### Picking one of the crystals of three elements by its transverse speed of sound

Here is our question. Which of 9 crystals of three elements has a transverse speed of sound of 2.572 km/s, within 0.090 km/s? We calculate the transverse speed of sound for one candidate at a time, using PBEsol in the unnamed code. Earlier calculations give the mean nearest-neighbour distance of each candidate. The table below lists these values.

| candidate | structure | mean nearest-neighbour distance (Å) |
|---|---|---|
| Ta2NbN3 | P-6m2 | 2.213 |
| TiWC | I-4m2 | 2.041 |
| TaNi6Si4 | P-6m2 | 2.278 |
| YAlO3 | R32 | 2.007 |
| AlPO4 | I-4 | 1.569 |
| MgSn2Br6 | P-31m | 2.754 |
| Ti2CO | R-3m | 2.110 |
| Al2CoCu | Cmme | 2.480 |
| In2Ni3Ag | P6/mmm | 2.584 |

We can use earlier results for crystals of three elements. In these, a larger mean nearest-neighbour distance usually comes with a lower transverse speed of sound. So the mean nearest-neighbour distance helps us choose.

First we calculate Ti2CO. The result is 5.288 km/s.

This result is too high. So we pick a crystal with a larger mean nearest-neighbour distance. We choose MgSn2Br6, whose mean nearest-neighbour distance is 2.754 Å. It gives 1.556 km/s.

By a straight line through the last two points, the target lies near 2.579 Å in mean nearest-neighbour distance. In2Ni3Ag (2.584 Å) is nearest and gives 2.182 km/s.

A straight line through the last two results puts the target at a mean nearest-neighbour distance of about 2.478 Å. Of the remaining candidates, Al2CoCu comes nearest (2.480 Å), and it gives 3.926 km/s.

This search ends without finding the wanted crystal. The results so far narrow the mean nearest-neighbour distance down to a range. The search rule narrows it in the same way. That range runs from 2.480 Å to 2.584 Å. No untried candidate has a mean nearest-neighbour distance inside it. The closest we came was In2Ni3Ag, at 2.182 km/s.